Search over share of Ta replaced by Hf for a target volume per atom in TaSi3C4 (P3m1)

Which share of Ta replaced by Hf gives TaSi3C4 (P3m1) a volume per atom of 11.45 Å³, within 0.02 Å³? Runs with PET-OMat-S in UPET are used to find it. Runs are available only at 0, 33.3, 66.7 and 100 %.

At 33.3 %, the first run gives 11.58 Å³. The value exceeds the target. With only one run the direction is unclear. At 66.7 %, the second run gives 11.74 Å³.

A linear estimate from the last two runs puts the target near 6 %. The closest setting is 0 %, which gives 11.44 Å³. This is within the tolerance of the target, so the search stops.